Finding a crystal with a given minimum direct gap among crystals of space group C2/c

We search 12 crystals of space group C2/c for one with a minimum direct gap of 3.22 eV, within 0.10 eV, computing candidates one by one with PBEsol in VASP. Below, every candidate appears with its known mean atomic mass.

| candidate | mean atomic mass (u) |
|---|---|
| ZnSe2O5 | 37.9 |
| Ba2TeO5 | 60.3 |
| K2Sn2Se5 | 78.9 |
| Cd2P3I | 74.1 |
| MgTi2ZnO6 | 28.1 |
| SbO2 | 51.3 |
| K2HfF6 | 41.2 |
| NaCaBO3 | 20.3 |
| Cu2PbO2 | 73.3 |
| LuAlSi2O7 | 33.6 |
| NbAlO4 | 30.6 |
| NaVO3 | 24.4 |

Earlier results for crystals of space group C2/c show that those with a higher mean atomic mass mostly have a smaller minimum direct gap. This guides the choice of candidates.

We start with SbO2, which gives 2.28 eV. The value lies below the target. Next is ZnSe2O5, whose mean atomic mass of 37.9 u is lower, and it gives 3.24 eV. This crystal is the one sought, so the search ends after two runs.